We search for the share of Sn replaced by Ge that sets the formation energy of AuPtSn8 (C222) to -0.0554 eV/atom within 0.0050 eV/atom. Each run uses PBEsol in Quantum ESPRESSO 7.5. Calculations are available only at 0, 25, 62.5, 87.5 and 100 %.

We begin with 25 %, which gives -0.1698 eV/atom. This is below the target. We probe a second setting, 87.5 %, to find the trend. The result is -0.0541 eV/atom. This agrees with the target within the tolerance, and the search ends.